## Finding the biaxial strain in the (001) plane that gives HgCdSe2 (P-4m2) a chosen in-plane stress

Our target is an in-plane stress of −0.23 GPa for HgCdSe2 (P-4m2), with a tolerance of 0.04 GPa. The setting we vary is the biaxial strain in the (001) plane, and each run uses PBEsol in GPAW 26.7.0. Only the settings -1, -0.5, +0.5 and +1 % can be used for runs.

Our first setting is −1 %. The result is −0.41 GPa. The next run uses −0.5 %. It was chosen because the value so far is too low and because more stretching needs more tensile stress. The result is −0.20 GPa. That is close enough to −0.23 GPa to fall within the tolerance, and the search stops after two runs.